### Setting the band gap of TiGeO4 (P2_1/c) by strain along [100] under uniaxial stress

This memo tracks a search on TiGeO4 (P2_1/c). The strain along [100] under uniaxial stress is varied until the band gap is 1.452 eV within 0.010 eV. All runs use rev-vdW-DF2 in CP2K 2026.2. Runs are possible at -4.5, -3, -1.5 and 0 % only.

The first run is at 0 %. It gives 1.407 eV.

The first run used a setting at the end of the range. Its result was too low. Only settings on one side remain. The next run uses -3 %. It gives 1.513 eV.

A linear estimate puts the target near -1.3 %. The run at -1.5 %, the nearest available, gives 1.446 eV.

The result is close enough to 1.452 eV. The search ends here, after three runs.